Calculations with PBE in the unnamed code show at which strain along [010] under uniaxial stress the mean nearest-neighbour distance of BaSrHf2O6 (P4/mmm) comes to 2.2483 Å, within 0.0006 Å. The available settings are -2, -1, 0, +1 and +2 %. No others can be used.

The first run, at 0 %, gives 2.2532 Å. The current result is too high. Because stretching a crystal usually moves its atoms apart, the search turned to -1 %, which gave 2.2485 Å. This matches the target within the tolerance, so the search ends after two runs.